### A search over crystals that contain palladium for a chosen value of c-axis thermal expansion coefficient at 300 K

Among 12 crystals that contain palladium, we look for one with a c-axis thermal expansion coefficient at 300 K of 75 ×10⁻⁶/K, within 3 ×10⁻⁶/K. The c-axis thermal expansion coefficient at 300 K is calculated with PBEsol in VASP 6.6.1 for one candidate after another. We start from values of formation energy that were already calculated for every candidate:

| candidate | structure | formation energy (eV/atom) |
|---|---|---|
| HfPd2 | I4/mmm | −0.82 |
| Hg2Pd | P4/mmm | −0.18 |
| In3Pd2 | P-3m1 | −0.50 |
| K2PdBr4 | P4/mmm | −1.29 |
| InAuPd2 | P-3m1 | −0.20 |
| LiPd | WC type | −0.40 |
| K2PdCl4 | P4/mmm | −1.42 |
| PdO | P4_2/mmc | −0.54 |
| CoPdO2 | R-3m | −0.94 |
| PdSb | NiAs type | −0.46 |
| BaPdAs | P-6m2 | −0.95 |
| CuPdSb2 | P-3m1 | −0.25 |

For crystals that contain palladium, earlier results suggest that formation energy and c-axis thermal expansion coefficient at 300 K mostly move in opposite directions. A candidate with a higher formation energy is therefore likely to have a smaller c-axis thermal expansion coefficient at 300 K, and we choose accordingly.

Our first candidate, LiPd, has a c-axis thermal expansion coefficient at 300 K of 20 ×10⁻⁶/K. The result is below the target. We therefore try K2PdBr4, with a lower formation energy of −1.29 eV/atom, and obtain 74 ×10⁻⁶/K. That is close enough to the target of 75 ×10⁻⁶/K, so this crystal is our answer.